Searching crystals that contain copper for a given minimum optical phonon frequency

Among 13 crystals that contain copper, one is sought whose minimum optical phonon frequency is 65.54 cm⁻¹, within 3.00 cm⁻¹. Each candidate is calculated in turn, using r2SCAN in the unnamed code. The table below lists the volume per atom of each candidate. These values come from earlier calculations.

| candidate | volume per atom (Å³) |
|---|---|
| CuPdSn2 (P-3m1) | 19.3 |
| CuBC4N4 (P-43m) | 15.6 |
| Ga2Cu2Te3S (C2) | 24.9 |
| In2Cu (P4/mmm) | 21.1 |
| NiCu2Ag (I4/mmm) | 12.6 |
| Li2CuPS4 (I-4) | 18.6 |
| Cu2PtRh (I4/mmm) | 13.1 |
| ScCuTe2 (I-42d) | 30.4 |
| Al2CuIr (P4/mmm) | 13.2 |
| Ba2CuO2F (R-3m) | 21.5 |
| CuS (P4_2/mmc) | 17.8 |
| Cu3AsS4 (I-42m) | 18.1 |
| Rb5CuSe3 (P-62m) | 40.0 |

The choice is guided by earlier results. For crystals that contain copper, those with a larger volume per atom mostly show a lower minimum optical phonon frequency.

CuS is the first candidate. Its minimum optical phonon frequency is 129.70 cm⁻¹. Since this is too high, ScCuTe2 is chosen next. Its volume per atom, 30.4 Å³, is larger. It gives 50.01 cm⁻¹. A straight line through the last two results puts the target at a volume per atom of about 27.9 Å³. Of the candidates left, Ga2Cu2Te3S comes nearest, at 24.9 Å³. It gives 63.37 cm⁻¹. This crystal fits. Three runs were made in all.